## Mean nearest-neighbour distance of SiGe2Sn (Cm) as a function of biaxial strain in the (100) plane

The question considered here is at which biaxial strain in the (100) plane the mean nearest-neighbour distance of SiGe2Sn (Cm) reaches 2.4759 Å, to within 0.0020 Å. It is answered by calculations with PBEsol in GPAW. It should be understood that results can be obtained solely at -3, -2, -1 and 0 %.

The initial run is made at -2 %. It gives 2.4636 Å. The value obtained so far is too low. Since stretching a crystal usually moves its atoms apart, the next run is made at -1 %, which gives 2.4710 Å. A straight line through the last two runs reaches the target at about -0.3 %. The nearest available setting is 0 %, which gives 2.4803 Å. For the neighbouring settings -1 % and 0 %, the results lie on either side of the target of 2.4759 Å. Neither is close enough to it. A linear estimate puts the target at about -0.5 %, and the closest of the available settings is 0 %, which gives 2.4803 Å.